## A search for a given minimum optical phonon frequency among crystals with the half-Heusler structure

In this exercise, the minimum optical phonon frequency of 8 crystals with the half-Heusler structure is calculated one at a time with SevenNet-l3i5+D3(BJ) in SevenNet 0.13.0 until one comes within 2.00 cm⁻¹ of 195.18 cm⁻¹.

For each candidate, the mean nearest-neighbour distance was obtained in earlier calculations. The values are collected here.

```
candidate  mean nearest-neighbour distance (Å)
ScPdAs                                   2.650
ScPdP                                    2.611
ScPdSb                                   2.725
NbRhSi                                   2.529
NbRhGe                                   2.571
NbRhPb                                   2.701
HfRhBi                                   2.756
HfRhP                                    2.551
```

To pick the next candidate, we use a trend seen in earlier results for crystals with the half-Heusler structure: a larger mean nearest-neighbour distance mostly comes with a lower minimum optical phonon frequency.

1. We start with NbRhGe. Its minimum optical phonon frequency comes out as 174.33 cm⁻¹.
2. The result is too low, so the search moves to a smaller mean nearest-neighbour distance. For NbRhSi, with 2.529 Å, the value is 222.87 cm⁻¹.
3. The last two results, joined by a straight line, point to a mean nearest-neighbour distance of about 2.553 Å. Of those left, HfRhP with 2.551 Å is nearest. It yields 195.47 cm⁻¹.

That is within the tolerance, so this crystal is the answer, found after three runs.